Finding the thickness of a film with (10-10) faces at which Nb2AlC (P6_3/mmc) reaches a given work function

At which thickness of a film with (10-10) faces does the work function of Nb2AlC (P6_3/mmc) come to 4.341 eV, to within 0.010 eV? We answer this question with r2SCAN calculations in the unnamed plane-wave code. Calculations are available only at the following settings: 5.4, 8, 10.7 and 13.4 Å.

The calculation at 8 Å, our starting point, gives 4.203 eV. This value is too low. One run alone cannot show which way to go, so we next calculate at 13.4 Å, with the result 4.057 eV. The result moved away from the target. A run on the opposite side, at 5.4 Å, yields 4.345 eV. The result therefore meets the target within the tolerance. In total, three runs were needed.

The runs described above are collected in the following table, in the order in which they were carried out.

```
thickness (Å)  work function (eV)
8                           4.203
13.4                        4.057
5.4                         4.345
```